Which biaxial strain in the (100) plane gives AuPdBi8 (C222) the wanted volume per atom

The goal is the biaxial strain in the (100) plane that brings the volume per atom of AuPdBi8 (C222) to 28.927 Å³, with a tolerance of 0.040 Å³. The runs use PET-OMat-S in UPET. We can run calculations only at -3, -2, -1 and 0 %.

Starting at 0 %, the calculation gives 29.494 Å³.

The current result is too high, and stretching a crystal usually gives it more volume. The next run therefore uses -1 % and yields 29.210 Å³.

The last two runs, joined by a straight line, point to roughly -2.0 %. At -2 %, the nearest available setting, the result is 28.930 Å³.

With the result inside the tolerance around the target of 28.927 Å³, the search finishes after three runs.